To find the pressure at which ZnAu (CsCl type) has a lattice parameter a of 3.089 Å (within 0.006 Å), I ran a series of PBEsol calculations in GPAW 26.7.0. No settings other than 0, 5, 10 and 15 GPa can be used for the runs.

At 0 GPa, the calculation gives 3.134 Å. Because pressure usually shortens the lattice parameters, and the current value is too high, the appropriate next step is 10 GPa. The run there gives 3.073 Å.

The next setting, 5 GPa, lies between 0 GPa and 10 GPa, whose results bracket the target. It gave 3.101 Å. The search ends without a suitable setting. The target of 3.089 Å lies between the results for 5 GPa and 10 GPa, which are neighbouring settings, but neither result falls within the tolerance. The closer of the two is 5 GPa, with 3.101 Å. A linear interpolation between the two results reaches the target at roughly 7.1 GPa.